The search covers 15 crystals that contain mercury, with the goal of an effective electron mass of 0.09 mₑ to within 0.01 mₑ. Candidates are calculated one by one with GLLB-SC as implemented in GPAW 26.7.0. Before these calculations, the structures had been relaxed with PBEsol.

From earlier calculations, the minimum direct gap is known for every candidate. The values are shown below.

```
candidate          minimum direct gap (eV)
BaHgF4 (R-3m)                          5.1
Zn2BeHgTe4 (C2)                        1.7
HgP2 (P4_32_12)                        2.1
ZnCdHgTe3 (Imm2)                       0.8
MgZnHg2S4 (P3m1)                       1.1
Al2HgTe4 (I-4)                         2.1
HgPbSe2 (P3m1)                         1.2
ZnHgSnSe2S2 (C2)                       1.8
CdHgSnSe4 (I-4)                        1.1
Zn2HgS3 (P3m1)                         1.7
CdHgSnTe4 (I-4)                        0.5
Mg5HgTe5S (Cm)                         2.6
CdHgSnS4 (I-4)                         2.1
ZnHgS2 (P-4m2)                         1.5
Cd2HgSeS2 (I-4m2)                      1.2
```

Among crystals that contain mercury, a larger minimum direct gap has mostly gone with a larger effective electron mass in earlier results, and the search makes use of this.

The search begins with HgP2, and the calculation gives 0.21 mₑ. The value exceeds the target. The next choice is ZnHgS2, which has a smaller minimum direct gap of 1.5 eV, and the calculation gives 0.12 mₑ. This is too high, so the next candidate should have a smaller minimum direct gap: Cd2HgSeS2, with 1.2 eV. It gives 0.10 mₑ. This crystal meets the target of 0.09 mₑ within the tolerance, and the search ends after three runs.